The question was which of 10 crystals of space group Amm2 had a density of states at the Fermi level of 0.336 states/eV per atom, within 0.020 states/eV per atom. The density of states at the Fermi level was calculated for one candidate at a time with PBE in VASP 6.6.1.

The table below lists the volume per atom of the candidates, as obtained in earlier calculations.

| candidate | volume per atom (Å³) |
|---|---|
| Fe3CoNi2P3 | 10.960 |
| FeCu2Sn | 14.378 |
| CoNi2Cu3P3 | 11.899 |
| Hf3CoNi2P3 | 13.963 |
| Au4GePbP4 | 20.924 |
| MgCoAu | 15.755 |
| ZrTiSi4 | 15.591 |
| Au4SiPbP4 | 20.753 |
| Mn3CoNi2P3 | 11.381 |
| Au4SnPbP4 | 21.328 |

Earlier results for crystals of space group Amm2 showed that those with a larger volume per atom mostly had a lower density of states at the Fermi level, and this guided the choice of candidates. For the first candidate, MgCoAu, the calculation gave a density of states at the Fermi level of 0.692 states/eV per atom. To bring the value down, the search moved to a larger volume per atom: Au4SnPbP4, with 21.328 Å³, gave 0.345 states/eV per atom. This was the crystal that had been sought, and the search ended there.